Finding the biaxial strain in the (0001) plane that gives Al2GaAs3 (P3m1) a chosen band gap

PBE calculations in VASP are used to find the biaxial strain in the (0001) plane at which the band gap of Al2GaAs3 (P3m1) equals 0.94 eV to within 0.03 eV. Runs are available at -2.4, -1.2, 0, +1.2 and +2.4 % and at no other settings.

Starting at +2.4 %, we get a result of 0.49 eV. With the starting setting at the edge of what is available and its result below the target, the search can only proceed in one direction. It moves to 0 %, where the calculation returns 0.93 eV. With this result inside the tolerance, we stop after two runs.